**The biaxial strain in the (0001) plane at which Ni6MoSi6 (P6/mmm) attains a prescribed density**

The density of Ni6MoSi6 (P6/mmm) is to be brought to 6.74 g/cm³, within 0.02 g/cm³, by choosing the biaxial strain in the (0001) plane. Calculations use PBE in the unnamed plane-wave code. Only the settings -1.2, 0, +1.2 and +2.4 % are available for calculation.

Run 1 is at 0 % and gives 6.61 g/cm³. The search has so far given a value that is too low. We used the fact that stretching a crystal usually lowers its density to choose the next setting. That setting is -1.2 %. The result is 6.73 g/cm³. The target is met within the tolerance. The search ends with this run.